The aim was to find, among 8 crystals of space group Cm, one whose volume per atom is 31.74 Å³ to within 0.10 Å³. I used bond-order in LAMMPS 22 Jul 2025 and calculated one candidate at a time.

For all candidates, the mean atomic mass was known beforehand. It is listed here.

| candidate | mean atomic mass (u) |
|---|---|
| Cd2TeSe | 108 |
| ZnCdTe2 | 108 |
| Cd4TeSe3 | 102 |
| Cd3Te2Se | 112 |
| Cd4Te3Se | 114 |
| ZnCd2Te3 | 112 |
| ZnCd3Te4 | 114 |
| Cd6TeSe5 | 100 |

I relied on a trend seen in earlier results for crystals of space group Cm: where the mean atomic mass is higher, the volume per atom is mostly larger as well.

For the first candidate, Cd4Te3Se, the volume per atom is 32.32 Å³.

The result lies above the target, so the next candidate was Cd3Te2Se, with a lower mean atomic mass of 112 u. Its result is 31.71 Å³.

This meets the target: Cd3Te2Se gives 31.71 Å³, after two runs in all.